Exercise: at which biaxial strain in the (001) plane does the minimum direct gap of LaNbO4 (C2/c) reach 5.70 eV, within 0.02 eV? We answer this with HSE06@PBE calculations in GPAW. Structural relaxation was carried out separately, with PBEsol, prior to these calculations. Consider only -1.5, 0, +1.5 and +3 %, since runs at any other setting are not possible here.

The run at 0 % returns 5.79 eV.
The first value lies above the target. A second run at +1.5 % is needed to find the direction, and it yields 5.87 eV.
A linear estimate based on the last two runs gives about -1.7 %. At -1.5 %, the nearest available setting, the result is 5.70 eV.
This meets the target of 5.70 eV within the tolerance. The search ends after three runs.